Searching among crystals that contain aluminium for a given minimum optical phonon frequency

The task is to find which of 12 crystals that contain aluminium has a minimum optical phonon frequency of 172.6 cm⁻¹, within 5.0 cm⁻¹. The minimum optical phonon frequency is calculated for one candidate at a time, with PBE in VASP 6.6.1.

We begin from the bulk moduli obtained in earlier calculations, shown for each candidate in the table that follows.

```
candidate   structure  bulk modulus (GPa)
NbAl3Pt2       Pmc2_1              159.62
Al4Sb2AsP       P-42m               59.91
Al4Ni3Rh        Im-3m              166.53
Al2CoCu        P4/mmm              141.43
Al4PN3             Pm              146.91
AlGa3Bi2P2       Amm2               50.98
AlGaBiP          Pmm2               52.43
AlGaIn2As4       Pmm2               54.49
Al2Ga2P3N          Pm               86.94
Al3SbAs2         Imm2               60.27
LaScAl2O6       P-3m1              164.93
NbAlO4         I4_1/a              204.42
```

For crystals that contain aluminium, earlier results indicate that the bulk modulus and the minimum optical phonon frequency mostly rise together, with a higher bulk modulus going with a higher minimum optical phonon frequency. We let this guide the search.

We start with Al4PN3 and obtain a minimum optical phonon frequency of 156.3 cm⁻¹. The result is too low, so we pick Al4Ni3Rh, which has a higher bulk modulus of 166.53 GPa. Its calculation gives 110.1 cm⁻¹. With Al4Ni3Rh, the value moved away from the target instead of towards it, which shows that the bulk modulus is not the only factor. We continue the search. Since the result is below the target, we turn to a crystal with a higher bulk modulus, namely NbAlO4 (204.42 GPa). It gives 172.0 cm⁻¹. We have therefore found the crystal in question and can stop here.